The minimum direct gap of crystals that contain silicon and a search for a set value

We search 10 crystals that contain silicon for a minimum direct gap of 4.6 eV, allowing 0.2 eV. One candidate at a time is calculated with r2SCAN in GPAW 26.7.0. Earlier calculations give the volume per atom of each candidate:

```
candidate	structure	volume per atom (Å³)
CaSiO3	R-3c	13.84
Li2CdSiS4	I-4	20.95
SiGe3O8	C2/m	8.96
SiGe5	P3m1	22.37
Si5Ge	P-6m2	20.61
Si2GeC	I-42d	14.99
Si5Ge3	Pmm2	21.13
SiGeSn2	P-4m2	27.86
SiO2	I-42d	14.88
Si4Ge6SnPb	Pm	23.98
```

The choice of candidate rests on a trend from earlier results for crystals that contain silicon. Those with a larger volume per atom mostly show a smaller minimum direct gap. For the first candidate, SiGe5, the result is 0.7 eV. The result is too low. With a smaller volume per atom of 13.84 Å³, CaSiO3 is next and gives 4.5 eV. That meets the tolerance. The search ends here after two runs.